Finding the strain along [11-20] under uniaxial stress that gives GaInSb2 (P3m1) the wanted volume per atom

At what strain along [11-20] under uniaxial stress does the volume per atom of GaInSb2 (P3m1) come to 31.64 Å³, within 0.03 Å³? This is settled by calculations with VASP using PBEsol. It should be kept in mind that the available settings are limited to -1, 0, +1 and +2 %.

The opening run is made at -1 % and returns 31.41 Å³. The result so far was too low, and since stretching a crystal usually gives it more volume, the next run used +1 %, which gave 31.73 Å³. Drawing a straight line through the last two points suggests roughly +0.4 %, so the run is made at the nearest setting, 0 %, which yields 31.57 Å³. No available setting satisfies the target of 31.64 Å³. The results for the adjacent settings 0 % and +1 % lie on either side of it without coming within the tolerance, and the nearer of them, 0 %, gives 31.57 Å³. Interpolating linearly between the two suggests that the target would be reached at about +0.4 %.